**In search of the right strain along [100] under uniaxial stress: the band gap of La2Mn2Se2O3 (I4/mmm)**

Using r2SCAN in VASP 6.6.1, I looked for the strain along [100] under uniaxial stress at which the band gap of La2Mn2Se2O3 (I4/mmm) equals 1.199 eV to within 0.005 eV. Only the following settings could be computed: -3, -2, -1 and 0 %.

At 0 %, the result is 1.304 eV. At the edge of the available range, the first setting gives a value above the target. The search is thus restricted to one side. Setting −1 % is tried next and yields 1.268 eV. A straight line through the last two runs reaches the target at about −2.9 %. The nearest setting available is −3 %, and it gives 1.199 eV. That result lies within the tolerance, so three runs were all it took.

The table below lists every run I have just described, in the order in which I carried them out.

```
strain (%)  band gap (eV)
0                   1.304
−1                  1.268
−3                  1.199
```